The search ran over 12 crystals of three elements, looking for a formation energy of -1.5557 eV/atom within 0.0800 eV/atom. Candidates were calculated one after another with PBE in CP2K.

Earlier calculations had already given us the mean nearest-neighbour distance of all the candidates. They are listed here.

```
candidate     structure  mean nearest-neighbour distance (Å)
Nb3WO8             P2/m                               2.0021
LiBS2             I-42d                               2.0677
SiGeSn             C2/m                               2.4729
Hf2TiN2            P2/m                               2.1940
TaNb3P4            C2/m                               2.4780
TaNbBi2              Cm                               2.9005
CoNiSi     half-Heusler                               2.3308
ZrHf2Nb            Pmm2                               3.0124
Ta2NbN3             R32                               2.2236
Hf3TiN4            Cmmm                               2.2313
LiRhO2             R-3m                               2.1200
RuWN2              P3m1                               2.0264
```

For crystals of three elements, earlier results suggested that when the mean nearest-neighbour distance was larger, the formation energy was mostly higher too. That steered the choice. Our first calculation was for TaNb3P4 and gave a formation energy of -0.6225 eV/atom. With the result above the target, we chose Hf2TiN2, which had a smaller mean nearest-neighbour distance at 2.1940 Å, and got -1.5906 eV/atom. So this was the crystal we had been looking for.